For ZnHgSeS (P3m1), the biaxial strain in the (11-20) plane is varied until the volume per atom comes to 23.895 Å³ within 0.020 Å³. Method: Stillinger-Weber, program: LAMMPS 22 Jul 2025. Calculations can be carried out at -1, -0.5, 0, +0.5 and +1 % and at no other settings.

The first run is made at 0 %. Result: 23.767 Å³. The value so far is too low. Since stretching a crystal usually gives it more volume, the next setting was taken on the side this indicates: +0.5 %, which gave 23.883 Å³. The result lies within the tolerance of the target, so the search was ended after two runs.